### Data for Li2O (Pnma): electron affinity against thickness of a film with (010) faces

Sought: the thickness of a film with (010) faces that gives Li2O (Pnma) an electron affinity of 1.18 eV, within 0.01 eV. All runs were made with PBEsol+D3 in GPAW. The geometries were taken from an earlier relaxation with HSE06. No settings other than 4.6, 6.2, 7.7 and 9.3 Å were considered in the calculations.

The first run, at 6.2 Å, gives 1.24 eV.

The value is too high. Since one run does not show which way to go, a second run is made at 9.3 Å. It gives 1.18 eV.

This value lies within the tolerance, so the search was concluded after two runs.